The task is to find which of 10 crystals of four elements has an effective electron mass of 0.234 mₑ, within 0.010 mₑ. The effective electron mass is calculated for one candidate at a time, with LDA in GPAW 26.7.0. Each candidate already has a calculated band gap. The values are as follows.

| candidate | band gap (eV) |
|---|---|
| Mg2Cd2SeS3 (Pmm2) | 1.56 |
| ZnBeCdTe3 (P3m1) | 1.22 |
| K2Li2TeS (Imma) | 2.69 |
| CuBiPCl (P3m1) | 0.31 |
| BaCaHf2O6 (P4/mmm) | 3.53 |
| MgZn2CdO4 (Pmm2) | 0.77 |
| Zn2GaAgS4 (I-42m) | 1.46 |
| BaAgSF (P4/nmm) | 1.41 |
| GaInSeS (P6_3mc) | 0.79 |
| LaYGa2O6 (I-42m) | 3.65 |

Earlier results cover crystals of four elements. In them, a larger effective electron mass usually accompanies a larger band gap. That trend guides which candidate comes next. A first calculation for Mg2Cd2SeS3 gives 0.174 mₑ. The result is too low. Next comes BaCaHf2O6, with a larger band gap of 3.53 eV. Its value is 0.459 mₑ. The result is too high. Next comes K2Li2TeS, with a smaller band gap of 2.69 eV. Its value is 0.281 mₑ. The search ends without a match. The results so far and the search rule put the wanted band gap between 1.56 eV and 2.69 eV. No untried candidate falls in that range. The closest result came from K2Li2TeS, at 0.281 mₑ. The search took three runs.